At what strain along [0001] under uniaxial stress does the density of MgZnSe2 (R-3m) come to 5.189 g/cm³, within 0.004 g/cm³? The runs below, done with MACE-MPA-0 in MACE, answer this. I should say that runs are possible at -3.6, -2.4, -1.2 and 0 % and at nothing in between.

At 0 %, the first calculation gave 5.128 g/cm³.

Up to now the value is too low. It is known that stretching a crystal usually lowers its density. Following that, the search moves on to −2.4 %, where the result is 5.188 g/cm³. This result is close enough to 5.189 g/cm³, so no further runs are needed. The search took two runs in total.